## Among crystals of space group Fm-3m that contain oxygen, a crystal with the wanted density

This search covers 9 crystals of space group Fm-3m that contain oxygen and looks for a density of 6.958 g/cm³ within 0.080 g/cm³, using PBEsol as implemented in VASP for one candidate after another.

Below is the mean atomic mass of each candidate, known before the search starts.

```
candidate  mean atomic mass (u)
SrHfRu2O6                  56.4
La2TiVO6                   47.3
Ca2MgSO6                   23.3
Sr2CuAsO6                  41.0
HfRuPb2O6                  79.0
Ba2TiTaO6                  59.9
Ba2LaTaO6                  69.1
Rb2NbBiO6                  56.9
Ba2LuRuO6                  64.7
```

To pick candidates we lean on earlier results for crystals of space group Fm-3m that contain oxygen: those with a higher mean atomic mass mostly have a higher density.

1. The first candidate is Sr2CuAsO6. Its density comes out as 6.023 g/cm³.
2. Since we fell short, we look for a higher mean atomic mass. La2TiVO6, at 47.3 u, gives 6.716 g/cm³.
3. That is too low, so next we take a crystal with a higher mean atomic mass: SrHfRu2O6, whose mean atomic mass is 56.4 u. It gives 8.105 g/cm³.

No crystal was found in this search. The rule we followed, read together with the values calculated so far, puts the mean atomic mass of the wanted crystal between 47.3 u and 56.4 u. We have no untried candidate in that interval, so the search stops. Of everything computed, La2TiVO6 came nearest, with 6.716 g/cm³.